This entry records a search for the biaxial strain in the (0001) plane at which YScAlN3 (P3m1) has a maximum zone-centre phonon frequency without LO shift of 643.3 cm⁻¹, to within 0.9 cm⁻¹. All runs use PBEsol in Quantum ESPRESSO 7.5. It should be recorded that runs were possible at 0, +0.5, +1 and +1.5 % and at no other settings.

The series began at 0 %, with a result of 660.2 cm⁻¹. Because the first run was made at the extreme setting and its result was too high, the search can proceed in one direction only. The run at +0.5 % followed and gave 654.5 cm⁻¹. A linear estimate from the last two results places the target near +1.48 %. The run at +1.5 %, the closest setting available, gave 643.2 cm⁻¹. This result falls within the accepted tolerance around the target of 643.3 cm⁻¹. No further setting was tested.